Which of 8 crystals that contain sulfur has a density of 3.450 g/cm³, within 0.070 g/cm³? To find out, we calculate the density with PET-OMat-S+D3(BJ) in UPET for one candidate after another.

The following table lists the known mean atomic mass of each candidate.

```
candidate    structure  mean atomic mass (u)
BaSrZn2S2O2       Amm2                  56.5
ZrHfSe2S2        P-3m1                  82.0
GeSeS               P1                  61.2
W2Mo2Se3S5          Pm                  79.7
Na2Se2S         Cmc2_1                  47.2
InBiS3             R3m                  84.0
Cd2SO             P3m1                  68.2
TiSn2Se5S         P3m1                  79.1
```

Earlier results for crystals that contain sulfur show that those with a higher mean atomic mass mostly have a higher density. This guides the choice of the next candidate. The search begins with W2Mo2Se3S5, and the result is 7.165 g/cm³. The result lies above the target, so the search moves to a lower mean atomic mass. Na2Se2S, at 47.2 u, gives 3.444 g/cm³. This is the crystal we were looking for, and the search ends here.